We have 10 crystals that contain selenium to choose from. We want one with a density of 4.04 g/cm³, give or take 0.10 g/cm³. Each candidate is calculated in turn with PET-MAD-S 1.6 in UPET.

Each candidate comes with a known mean atomic mass, listed here:

```
candidate,structure,mean atomic mass (u)
AlGaAg2Se4,I-4,79
HfWSe4,Pc,113
ZnSe,P6_422,72
CaSeO4,I4_1/a,31
ZnAg2SnSe3S,Cm,84
SnPb6Se7,R-3m,137
Zn6Te5Se,Cmmm,92
MoTe2Se9,Cmmm,88
MgSnSe2,P-6m2,75
Hg2SeS,Pmc2_1,128
```

Earlier results for crystals that contain selenium link the two properties: a higher mean atomic mass mostly comes with a higher density. This holds for crystals that contain selenium, and we use it to guide the choice.

We begin with SnPb6Se7 and get 7.75 g/cm³.

This is too high, so we go to a crystal with a lower mean atomic mass. That is ZnSe, with 72 u. Its result is 5.81 g/cm³.

That is too high. So next we pick a crystal with a lower mean atomic mass: CaSeO4, at 31 u. It gives 4.10 g/cm³.

So the search ends here, after three runs. This is the crystal we wanted.